For Sc2AlGaN4 (R3m), the pressure giving a lattice parameter c of 29.25 Å within 0.02 Å is sought by calculation (LDA, CP2K 2026.2). The calculations can be done at 0, 3, 6 and 9 GPa and at no other settings.

Starting at 0 GPa, the result is 29.47 Å. Current value: too high. Since pressure usually shortens the lattice parameters, the next setting is 6 GPa. Result: 29.24 Å. That meets the target 29.25 Å within tolerance. Search stopped after two runs. The interpolated setting for exactly 29.25 Å is about 5.74 GPa.